Which biaxial strain in the (001) plane gives Ba2ZrTiO6 (P4mm) a density of 6.32 g/cm³, within 0.01 g/cm³? This is determined with PET-OMAD-S in UPET. Calculations can be run at -2, -1, 0, +1 and +2 % only.

A first run at 0 % yields 6.17 g/cm³. So far the result is too low, and because stretching a crystal usually lowers its density, the search moves to -1 %: 6.24 g/cm³. Taking the last two runs as a straight line, the target falls at about -2.1 %. The closest setting available, -2 %, yields 6.31 g/cm³. The result is within the tolerance, and the search stops.